Finding the strain along [1-100] under uniaxial stress at which LiScS2 (R-3m) reaches a chosen minimum direct gap

This part asks at which strain along [1-100] under uniaxial stress the minimum direct gap of LiScS2 (R-3m) comes to 2.369 eV, with a tolerance of 0.006 eV. To answer this, calculations were run with PBEsol in Quantum ESPRESSO. It should be kept in mind that runs are possible only at 0, +0.75, +1.5 and +2.25 %.

The value at +1.5 %, the first setting tried, is 2.287 eV. Because the result is too low and the direction is not yet known, a second run is made at +0.75 %. This gives 2.329 eV. The last two results suggest, using a straight line, that the target lies at about +0.04 %. The run at 0 %, the nearest available setting, gives 2.371 eV. With this value inside the tolerance, the search is finished.